For YN (rock salt), the share of Y replaced by Ti is sought that gives a mean nearest-neighbour distance of 2.347 Å, with a tolerance of 0.020 Å. All runs use PBEsol in VASP 6.6.1. The protocol allows calculations at 0, 25, 50, 75 and 100 % and at no intermediate or further settings.

An initial run at 0 % returns 2.427 Å. The first run used an end setting of the range and its result was too high, so only settings on one side remain. The next is 50 %, which gives 2.265 Å.

On a linear estimate the target lies at about 25 %. Of the settings available, 25 % is nearest. It gives 2.355 Å. The result agrees with the target of 2.347 Å to within the tolerance, so the search is complete after three runs.

The runs described above are listed below in the order in which they were carried out.

| share replaced (%) | mean nearest-neighbour distance (Å) |
|---|---|
| 0 | 2.427 |
| 50 | 2.265 |
| 25 | 2.355 |